Using MACE-MPA-0 in MACE, we search for the biaxial strain in the (10-10) plane at which the density of Au5Sn (R32) equals 16.017 g/cm³ to within 0.008 g/cm³. We should keep in mind that runs are possible only at -0.8, 0, +0.8 and +1.6 %.

Starting at 0 %, we obtain 16.068 g/cm³. So far the result is too high. Physics tells us that stretching a crystal usually lowers its density, and following that hint we move to +0.8 %, where the value comes out at 16.014 g/cm³. That falls within the tolerance, so no further runs are needed, and the search is complete after two runs. To reach exactly 16.017 g/cm³, interpolation between the runs indicates a setting of about +0.756 %.